# Finding a crystal with the wanted shear modulus among crystals that contain sodium

The question: which of 12 crystals that contain sodium has a shear modulus of 41.98 GPa, within 1.00 GPa? We calculate the shear modulus with SevenNet-l3i5 in SevenNet 0.13.0, one candidate at a time. Earlier calculations give us the formation energy of every candidate, listed below.

<table>
<tr><th>candidate</th><th>formation energy (eV/atom)</th></tr>
<tr><td>Na4SiGeS6 (Cm)</td><td>-0.93</td></tr>
<tr><td>KNaCo4Se4 (C2/m)</td><td>-0.47</td></tr>
<tr><td>NaNb2CuO6 (R3)</td><td>-2.09</td></tr>
<tr><td>NaMgF3 (cubic perovskite)</td><td>-3.24</td></tr>
<tr><td>KNaNb2O6 (R3m)</td><td>-2.42</td></tr>
<tr><td>KNaTaNbO6 (R3)</td><td>-2.53</td></tr>
<tr><td>NaLiY2S4 (Cm)</td><td>-1.83</td></tr>
<tr><td>Na2PbO2 (I4/mmm)</td><td>-0.97</td></tr>
<tr><td>NaNdMgHg (F-43m)</td><td>-0.14</td></tr>
<tr><td>Na3InO2 (Pmmm)</td><td>-0.91</td></tr>
<tr><td>NaLaRu2O6 (P4/mmm)</td><td>-1.65</td></tr>
<tr><td>Na2TaNbO6 (Pm)</td><td>-2.52</td></tr>
</table>

For crystals that contain sodium, earlier results suggest a simple rule: a higher formation energy mostly means a lower shear modulus. We follow it here.

The first candidate, NaLiY2S4, comes out at 26.56 GPa. Since the result is below the target, we pick NaMgF3, with a lower formation energy of -3.24 eV/atom. Result: 41.29 GPa. This crystal meets the target, and we stop after two runs.